The aim is a static permittivity of 9.85 for AlBN2 (P3m1), within 0.04, and the setting to vary is the pressure. Each run is a PBEsol calculation in VASP. I can only run the calculation at 0, 4, 8 and 16 GPa, so I will restrict the search to these settings.

I begin at 0 GPa, which gives 10.33. My first run used a setting at one end of the range, and the value came out too high. That leaves settings on one side only, so I try 4 GPa next, which gives 10.07. If the value changed linearly, the target would be reached at about 7.4 GPa. The closest available setting is 8 GPa. It gives 9.85. This is close enough to the target of 9.85, and the search ends after three runs.